We want the pressure that brings the density of NaBiS2 (P4/mmm) to 5.707 g/cm³, allowing 0.020 g/cm³ either way. Calculations with r2SCAN in VASP settle this. Calculations are only available at the following settings: 0, 1, 2, 3 and 4 GPa.

The first run, at 2 GPa, gives 5.560 g/cm³. With the value too low at this point, the physics helps: pressure raises the density. Following that, the next setting is 3 GPa, which gave 5.636 g/cm³. A linear estimate based on the last two runs gives about 3.9 GPa. The closest available choice is 4 GPa, which yields 5.707 g/cm³. This meets the target of 5.707 g/cm³ within the tolerance, so no further runs are needed.